At which biaxial strain in the (001) plane does the density of HfTeF2 (P4/mmm) come to 5.88 g/cm³, within 0.02 g/cm³? Calculations with PBEsol in GPAW answer this. Runs are possible at -2, -1, 0, +1 and +2 % only.

The initial setting is −1 %, and the result is 6.23 g/cm³.

The value so far is too high. Since stretching a crystal usually lowers its density, the search moves to +1 %, which gives 6.00 g/cm³.

By a linear estimate from the last two runs, the target lies at about +2.0 %. At the nearest setting, +2 %, the result is 5.88 g/cm³.

The value falls within the tolerance of the target, which ends the search.

The runs above are summarized in the next table, in the order in which they took place.

\begin{tabular}{lr}
\hline
strain (\%) & density (g/cm³) \\
\hline
-1 & 6.23 \\
1 & 6.00 \\
2 & 5.88 \\
\hline
\end{tabular}